Our target is a band gap of 1.35 eV for ZnSnO2 (P4mm), with a tolerance of 0.04 eV. The quantity to vary is the pressure. Calculations are done with HSE06@PBE in GPAW 26.7.0. All crystal structures had been optimized with PBE+D3(BJ) before the calculations. Only the settings 0, 1, 2 and 4 GPa are available for the calculations.

We begin at 0 GPa. The result is 2.17 eV. The first setting lies at the end of the range. Its value is too high. So the search continues on the one side that is left, with 1 GPa. This gives 1.92 eV.

A straight line through the last two runs reaches the target at about 3.3 GPa. The nearest available setting is 4 GPa. It gives 1.36 eV. This is within the tolerance. The search ends here.